Effect of strain along [010] under uniaxial stress on the density of SiGeO4 (Cmmm)

The strain along [010] under uniaxial stress at which SiGeO4 (Cmmm) attains a density of 5.139 g/cm³, within 0.007 g/cm³, is sought through calculations with PET-OMat-S in UPET. The computed data cover only the settings 0, +1, +2 and +3 %.

The first run, at +3 %, gives 5.005 g/cm³. With the current value too low, the search moves to +1 %, because stretching a crystal usually lowers its density. This setting gives 5.095 g/cm³.

By a straight line through the two latest runs, the target lies at about 0.0 %, so 0 % is next, giving 5.140 g/cm³. This is within the tolerance of the target, and the search ends.